This study searches for the biaxial strain in the (001) plane that brings the density of WMoSi4 (P4/nmm) to 7.862 g/cm³, to within 0.020 g/cm³, using PBEsol calculations in VASP 6.6.1. Runs can be performed at -1, 0, +1 and +2 %, and at no settings in between.

Starting from 0 %, the first result is 8.138 g/cm³. At this point the result is too high. It is known that stretching a crystal usually lowers its density. This points the search toward +2 %, where the value is 7.873 g/cm³. This is within the tolerance of the target, so the search ends here.